### Candidates among crystals of space group P2_1/c with a prescribed bulk modulus

Sought: a crystal among 10 crystals of space group P2_1/c whose bulk modulus is 63.28 GPa, within 3.00 GPa. The bulk modulus is obtained with PET-MAD-S 1.6 in UPET 0.3.1, for one candidate at a time.

The formation energy of each candidate, known from earlier calculations, is listed in the following table.

| candidate | formation energy (eV/atom) |
|---|---|
| LiScN2Cl2 | -1.293 |
| LiScN2F2 | -2.085 |
| LiScBr2N2 | -1.151 |
| RuSb4 | -0.055 |
| Al4RuOs | -0.629 |
| BeAgN | -0.251 |
| Na3YF6 | -3.554 |
| BeInN | -0.472 |
| CaBeS4 | -0.959 |
| AgIrTe4 | -0.181 |

A trend known from earlier results for crystals of space group P2_1/c was used: a higher formation energy mostly goes with a higher bulk modulus.

The calculation for the first candidate, LiScBr2N2, yields 37.75 GPa. A crystal with a higher formation energy is required, as the last value is too low. BeInN, whose formation energy is -0.472 eV/atom, yields 67.99 GPa. A straight line through the last two results puts the target at a formation energy of about -0.578 eV/atom. Of the remaining candidates, Al4RuOs comes closest (-0.629 eV/atom), and it gives 167.19 GPa. Contrary to the rule of thumb, Al4RuOs lies further from the target. The formation energy alone therefore does not decide the result, and the search goes on. With the result too high, CaBeS4 is taken next, as its formation energy of -0.959 eV/atom is lower. It gives 65.52 GPa. The target of 63.28 GPa is matched within the tolerance by this crystal, and the search was closed after four runs.